## Target minimum direct gap among crystals of four elements

Among 11 crystals of four elements, I search for a minimum direct gap of 0.455 eV within 0.100 eV, using MS2 in GPAW for one candidate after another. I used structures that had been relaxed beforehand with PBEsol.

For all candidates, the mean atomic mass is known in advance:

| candidate | structure | mean atomic mass (u) |
|---|---|---|
| Zn3Sn2Te4Se | Cm | 102.3 |
| TaAu3Te2Se2 | Cmm2 | 148.1 |
| Sr2PdTeO6 | I4/m | 50.5 |
| BaZrAl2O6 | P4/mmm | 37.9 |
| GaIn3As2P2 | Cm | 78.2 |
| KLi2CuO2 | I4mm | 24.8 |
| In2Cu2SeS3 | C2 | 66.5 |
| Cs2CdPbI6 | Fm-3m | 134.7 |
| AlGaB2N4 | P3m1 | 21.8 |
| RbNaH2O2 | Pm | 23.7 |
| YSc2In3N6 | C2/m | 50.6 |

In earlier results for crystals of four elements, the minimum direct gap mostly falls as the mean atomic mass rises, so a higher mean atomic mass points to a smaller minimum direct gap. I picked candidates on that basis.

My first calculation is for Sr2PdTeO6 and gives 1.553 eV. Since the value is above the target, I choose GaIn3As2P2, whose mean atomic mass is higher at 78.2 u. Its result is 0.601 eV. The result is too high. I move to a higher mean atomic mass and try Zn3Sn2Te4Se (102.3 u), which gives 0.459 eV. So this crystal is the one I was looking for, found after three runs.